Which of 10 crystals that contain gallium has a formation energy of -1.2755 eV/atom, within 0.0500 eV/atom? Candidates are calculated one by one with PBEsol in VASP.

Earlier calculations supply volume per atom for all candidates, listed below.

| candidate | volume per atom (Å³) |
|---|---|
| Sc3AlGaBN6 (Cm) | 11.5 |
| Ga2TeS2 (I4/mmm) | 19.1 |
| Ga4PN3 (P3m1) | 13.3 |
| Ga3In4BSb8 (P3m1) | 30.0 |
| Al2GaInAsP3 (Pm) | 22.1 |
| YSc4GaN6 (P2/m) | 11.5 |
| Li3MgGa4 (P-4m2) | 16.1 |
| Ga4NiCu4Pt (P4mm) | 13.1 |
| GaIn3Sb3P (Pmm2) | 30.7 |
| AlGa2InSb4 (Amm2) | 30.2 |

Earlier results for crystals that contain gallium show that a larger volume per atom mostly comes with a higher formation energy. This guides the choice of candidate.

Starting point AlGa2InSb4, result -0.0915 eV/atom. This is too high, so a crystal with a smaller volume per atom comes next: Ga4PN3, whose volume per atom is 13.3 Å³. It gives -0.3762 eV/atom. Result too high. Next candidate Sc3AlGaBN6, volume per atom 11.5 Å³, smaller than before. Result -1.2405 eV/atom. That matches the target of -1.2755 eV/atom, so this crystal is the answer. Search closed after three runs.